### Step by step: choosing the biaxial strain in the (0001) plane for a wanted strain normal to the plane in WMo3Se4S4 (P3m1)

We searched for the biaxial strain in the (0001) plane at which WMo3Se4S4 (P3m1) had a strain normal to the plane of −0.60 %, allowing a deviation of 0.10 %. All runs used PET-OMat-S+D3(BJ) in UPET 0.3.1. We could only run calculations at -2.4, -1.2, +1.2 and +2.4 %, so we limited the search to these settings.

The first run, at +2.4 %, gave −1.23 %.

At this point the value was too low. We knew that a crystal that is stretched in a plane usually gets thinner across it, so we chose +1.2 % as the next setting, on the side that this pointed to. It gave −0.61 %.

This met the target of −0.60 % within the tolerance, so we stopped.